### Tuning the change in volume per atom of TaVSe5 (I4mm) by pressure

Here the pressure is varied until the calculated change in volume per atom of TaVSe5 (I4mm) lies within 0.4 % of -4.4 %. All runs use PBEsol in GPAW. Runs are possible only at the following settings: 1, 2, 3 and 4 GPa.

At 4 GPa, the starting point, the result is -9.6 %. With the starting setting at the edge of what is available and its result below the target, the search can only proceed in one direction. It moves to 2 GPa, where the calculation returns -4.4 %. With this, the target of -4.4 % is met within the tolerance, and no further runs are needed.